Using VASP with PBEsol, a series of runs for Ge2Sb2Te5 (Cm) was made to locate the strain along [001] under uniaxial stress that gives a uniaxial stress of 0.8 GPa to within 0.2 GPa. Only the settings -2.4, -1.2, +1.2 and +2.4 % were accessible in the calculations.

The first run, at -2.4 %, gives -1.9 GPa.

Because more stretching needs more tensile stress, a result that is too low points to +1.2 % as the next setting. That run gives 0.8 GPa. Since this is within the tolerance, no further runs are needed, and the search is complete after two runs.